Determination of the biaxial strain in the (001) plane at which In8As5P3 (Pm) attains a target density

For In8As5P3 (Pm), the biaxial strain in the (001) plane giving a density of 5.140 g/cm³, with a tolerance of 0.010 g/cm³, was searched for. The calculations were carried out at the PET-OMat-S+D3(BJ) level using UPET. Only the settings -2, -1, 0, +1 and +2 % can be used for the runs.

Initially, 0 % was used, and 5.246 g/cm³ was obtained. So far the result is too high. It is known that stretching a crystal usually lowers its density. Accordingly, +2 % is chosen as the next setting, and 5.101 g/cm³ is obtained. A linear estimate from the two most recent runs gives about +1.5 %. Since +1 % is the nearest available setting, it was used. The result was 5.173 g/cm³. The target of 5.140 g/cm³ is bracketed by the results for +1 % and +2 %, two neighbouring settings, yet it is not met within the tolerance by either. Of the two, +1 % comes closest, with 5.173 g/cm³. If a straight line is drawn between the results, the target is reached at about +1.5 %.